For Fe9NiPdPt (Amm2), the biaxial strain in the (100) plane is sought at which the volume per atom comes to 11.852 Å³ (within 0.020 Å³). Calculations with EAM in LAMMPS were used for this. Runs can only be performed at the following settings: -4.5, -3, -1.5 and 0 %.

A first calculation was made at 0 %, giving 12.057 Å³. The value so far is too high. Since stretching a crystal usually gives it more volume, the next run uses -1.5 %, which gives 11.983 Å³. The linear estimate based on the last two points is about -4.2 %. Since -4.5 % is the nearest setting that can be used, it was run next and yields 11.708 Å³. A straight line through the last two runs reaches the target at about -2.9 %. The nearest available setting is -3 %, which gives 11.859 Å³. This falls within the tolerance, so the search is complete after four runs.